Target longitudinal speed of sound among crystals of space group Imm2 that contain oxygen

Which of 8 crystals of space group Imm2 that contain oxygen has a longitudinal speed of sound of 6.580 km/s, within 0.100 km/s? The longitudinal speed of sound is calculated with SevenNet-0+D3(BJ) in SevenNet, one candidate at a time. The mean atomic mass, already known, is listed for each candidate:

```
candidate  mean atomic mass (u)
Hf2SiGeO8                  48.8
SrHf2PbO6                  74.8
Zr2SiSnO8                  38.1
Ti2SiSnO8                  30.9
Hf2SiSnO8                  52.6
ZnCd2O3                    56.4
Ti2SiGeO8                  27.0
AlInCu2O4                  41.6
```

The choice is guided by earlier results for crystals of space group Imm2 that contain oxygen: a higher mean atomic mass mostly means a lower longitudinal speed of sound.

First: Zr2SiSnO8, giving 7.514 km/s. Too high, hence Hf2SiGeO8, with mean atomic mass 48.8 u, which is higher. It gives 6.649 km/s. The result meets 6.580 km/s within the tolerance, and this crystal is the one looked for.